We look among 8 sheets that contain titanium for one whose electron affinity is 4.69 eV, to within 0.04 eV. Each candidate is calculated separately with PBE+D3(BJ) in the unnamed code.

For every candidate, the mean nearest-neighbour distance is available from earlier calculations. They are listed below.

| candidate | form | mean nearest-neighbour distance (Å) |
|---|---|---|
| Hf3TiSe8 | single layer | 2.626 |
| TiSnS4 | single layer | 2.473 |
| TiPtSnSe6 | 2 layers | 2.547 |
| ZrTiSnSe6 | single layer | 2.606 |
| TiSn3SeS7 | single layer | 2.501 |
| Zr2TiSnN4Cl4 | 2 layers | 2.202 |
| TiCrI6 | single layer | 2.744 |
| ZrHf2TiS8 | single layer | 2.497 |

For sheets that contain titanium, earlier results point one way: a larger mean nearest-neighbour distance mostly comes with a smaller electron affinity. The choice of candidate follows this.

1. The first run, for ZrTiSnSe6, gives 5.36 eV.
2. Above target. Next is TiCrI6, with a larger mean nearest-neighbour distance of 2.744 Å. Result: 4.71 eV.

That fits, so the search stops with this crystal after two runs.